The 12 candidates are crystals of space group Pm that contain silicon, and the aim is a mean nearest-neighbour distance of 2.4470 Å within 0.0200 Å. Calculations use PBE in GPAW, one candidate per run.

Known in advance for all candidates is the mean atomic mass, given in the following table.

| candidate | mean atomic mass (u) |
|---|---|
| ZrPd3Si2Ge2 | 76.5 |
| Zr3HfSi4 | 70.6 |
| Ta2PtWSi4 | 106.6 |
| Si3Sn5C4 | 60.5 |
| TiCo2PtSi4 | 59.1 |
| SiGe3Sn2N8 | 42.5 |
| Pd2PtIrSi4 | 89.1 |
| HfCoPt2Si4 | 92.5 |
| ZrV3Si4 | 44.5 |
| CoPd3Si3Ge | 66.9 |
| Zr2NiPtSi4 | 68.6 |
| SiGe6Sn | 72.8 |

Earlier results for crystals of space group Pm that contain silicon show that those with a higher mean atomic mass mostly have a larger mean nearest-neighbour distance. This was used to guide the choice. The first candidate is Ta2PtWSi4, with a mean nearest-neighbour distance of 2.5071 Å. Above target, so the next candidate has a lower mean atomic mass: HfCoPt2Si4 at 92.5 u, giving 2.4358 Å. This crystal is the one sought, and the search ends.